PET-OMAD-S calculations in UPET 0.3.1, one candidate at a time, seek an elastic constant C13 of 96.02 GPa (within 7.00 GPa) among 11 crystals of space group P-3m1.

The mean nearest-neighbour distance of each candidate is known from earlier calculations:

```
candidate  mean nearest-neighbour distance (Å)
BaMg2P2                                   2.75
CaMg2SbAs                                 2.81
Al2CuPt                                   2.54
Al3AsP2                                   2.52
Zn2PbN2                                   2.20
ScNbTe2                                   2.83
SnPb2S3                                   2.91
WMo2N3                                    2.16
Y2O3                                      2.26
CaHg2Bi2                                  3.00
HfMoC2                                    2.24
```

Among crystals of space group P-3m1, those with a larger mean nearest-neighbour distance have mostly had a lower elastic constant C13 in earlier results, and the choice of candidates follows this.

The search starts with CaHg2Bi2, whose elastic constant C13 comes out as 28.98 GPa.

Too low. Next is CaMg2SbAs, whose mean nearest-neighbour distance is smaller at 2.81 Å, giving 23.62 GPa.

The result for CaMg2SbAs moved away from the target, against the rule of thumb, so mean nearest-neighbour distance is not all that counts. The search goes on. To bring the value up, Al3AsP2 with a smaller mean nearest-neighbour distance (2.52 Å) is calculated next: 71.59 GPa.

Since the value is too low, the search moves to a smaller mean nearest-neighbour distance: Y2O3 (2.26 Å), giving 98.82 GPa.

This crystal meets the target 96.02 GPa within the tolerance and ends the search after four runs.